At which strain along [010] under uniaxial stress does the mean nearest-neighbour distance of Zr4Ti2NbMoSi8 (Cm) reach 2.530 Å, within 0.001 Å? To answer this, calculations with PBE in VASP are run at several settings. In answering it, we can draw only on calculations at -2.4, -1.6, -0.8 and 0 %, the settings at which runs are possible.

Starting at 0 %, we obtain 2.540 Å. The result up to this point is too high. It is known that stretching a crystal usually moves its atoms apart, so the setting has to be shifted accordingly, and with -0.8 % the calculation gives 2.535 Å. A linear estimate from the last two runs places the target at roughly -1.60 %, so the next run is at the nearest available setting, -1.6 %. It gives 2.530 Å. The result is close enough to the target value of 2.530 Å to fall within the tolerance, and the search is complete after three runs.

The runs described above are gathered in the table that follows, arranged in the order in which they were performed.

| strain (%) | mean nearest-neighbour distance (Å) |
|---|---|
| 0 | 2.540 |
| -0.8 | 2.535 |
| -1.6 | 2.530 |